The share of Ta replaced by Hf is to be found at which Ta6In5 (P6_3/mmc) has a formation energy of −0.1174 eV/atom, within 0.0200 eV/atom. Calculations are done with PBE in the unnamed plane-wave code. Only the settings 0, 25, 66.7, 75 and 100 % can be used for runs.

A first run at 0 % gives 0.1965 eV/atom. The result from the first run, made at one end of the settings, is too high. The search is thus confined to one side, and 25 % follows. The value obtained is 0.1172 eV/atom. A straight line through the last two runs reaches the target at about 99.0 %. The nearest available setting, 100 %, gives −0.1175 eV/atom. This is close enough to the target. The search was completed in three runs.

A summary of every run is given below, in the order of execution.

\begin{tabular}{lr}
\hline
share replaced (\%) & formation energy (eV/atom) \\
\hline
0 & 0.1965 \\
25 & 0.1172 \\
100 & -0.1175 \\
\hline
\end{tabular}